This search determines the biaxial strain in the (001) plane that brings the band gap of Se2S (C2) to 0.63 eV, within 0.01 eV. Calculations use PBE+D3(BJ) and are performed in SIESTA. Runs are available only at the following settings: -3, -2, -1 and 0 %.

The initial calculation at 0 % yields 0.70 eV. Run 1 was made at an extreme setting, and its result was too high. The search therefore continues on one side only, with -1 %. Result: 0.63 eV. The result agrees with the target of 0.63 eV within the tolerance. The search is complete after two runs.